Target: an effective electron mass of 0.364 mₑ, within 0.020 mₑ. Candidates: 12 crystals of three elements. Method: optB88-vdW in CP2K 2026.2, one candidate per run.

From earlier calculations, the minimum direct gap is known for each candidate. The values are:

\begin{tabular}{lr}
\hline
candidate & minimum direct gap (eV) \\
\hline
CsGeCl3 (cubic perovskite) & 1.089 \\
Na2PtC2 (P-3m1) & 0.403 \\
AlGa4P5 (R3m) & 1.479 \\
LaTlTe2 (R-3m) & 1.625 \\
PtSnS4 (P-3m1) & 1.285 \\
BiSbBr6 (R3) & 2.349 \\
Ti3GeO8 (P2/m) & 1.536 \\
CaPbTe2 (P4/mmm) & 1.176 \\
NaInO2 (R-3m) & 1.933 \\
CdSnO2 (P4/nmm) & 1.364 \\
Cd3PbS4 (R3m) & 1.279 \\
CsLaTe2 (R-3m) & 1.985 \\
\hline
\end{tabular}

The choice of the next candidate follows a trend from earlier results for crystals of three elements: where the minimum direct gap is larger, the effective electron mass is mostly larger as well. The first candidate is LaTlTe2. Its effective electron mass comes out as 0.604 mₑ. The result exceeds the target. Next comes CsGeCl3, whose minimum direct gap is smaller at 1.089 eV. Result: 0.194 mₑ. A straight line through the last two results puts the target at a minimum direct gap of about 1.311 eV. Of the remaining candidates, PtSnS4 comes nearest (1.285 eV) and gives 0.417 mₑ. A straight line through the two latest results gives a minimum direct gap of about 1.238 eV. Cd3PbS4 comes nearest with 1.279 eV, and its result is 0.233 mₑ. No match was found in this search. Based on the computed values and the rule used to pick candidates, the crystal sought should have its minimum direct gap between 1.279 eV and 1.285 eV. The untried candidates all lie outside this range. PtSnS4 came closest, with 0.417 mₑ.